We look for the strain along a shortest lattice vector under uniaxial stress at which CdSnSe2 (single layer) has a band gap of 1.48 eV. A difference of 0.01 eV is allowed. The runs use r2SCAN in GPAW. Only a fixed set of settings can be used. These are 0, +0.75, +1.5 and +3 %.

We start at 0 %. The result is 1.76 eV.

The first run already sat at an end of the range and came out too high. So the search can only move in one direction. We try +0.75 % next. It gives 1.69 eV.

A straight line through the last two runs reaches the target at about +3.00 %. The nearest available setting is +3 %. It gives 1.47 eV.

It is within the tolerance. So three runs were enough to reach the target.